The goal is the share of Se replaced by Te at which GaAg2BSe4 (I-4) has a volume per atom of 24.4 Å³, to within 0.3 Å³. Each run uses r2SCAN in the unnamed code. Only 0, 25, 50, 75 and 100 % are open to calculation.

A first calculation at 25 % gives 23.2 Å³. The value is too low, and one point gives no direction. A second run at 50 % gives 24.6 Å³. That is within the tolerance, so no further run is needed. Total: two runs.